The aim is to find, among 13 crystals that contain indium, one with a formation energy of -1.22 eV/atom, within a tolerance of 0.05 eV/atom. The calculations use LDA in VASP and are done one candidate at a time. For all candidates the mean atomic mass is already known. It is listed here.

```
candidate    structure  mean atomic mass (u)
Al5InN6         P4/mmm                 27.81
Zr3Ga3In2        P-6m2                 89.06
GaIn2Sb3          Imm2                110.77
YScInN3           C2/m                 48.45
In2S3             Imm2                 65.16
Al2InBP4            Pm                 37.94
Ga2In2Te3Se       Fmm2                103.86
InI          NiAs type                120.86
Sc2AlIn2N5         R3m                 41.66
Sc2InN3           C2/m                 41.13
In2SbP            P3m1                 95.59
In4Sb2AsP         Aem2                101.09
InAuS             Cmme                114.62
```

The choice is guided by what earlier results show for crystals that contain indium: where the mean atomic mass is higher, the formation energy is mostly higher as well.

The search begins with In2SbP, and the result is -0.09 eV/atom. Since the result exceeds the target, the next choice is Al5InN6, whose mean atomic mass of 27.81 u is lower. It yields -1.24 eV/atom. This crystal is the one the search was for. It took two runs to find it.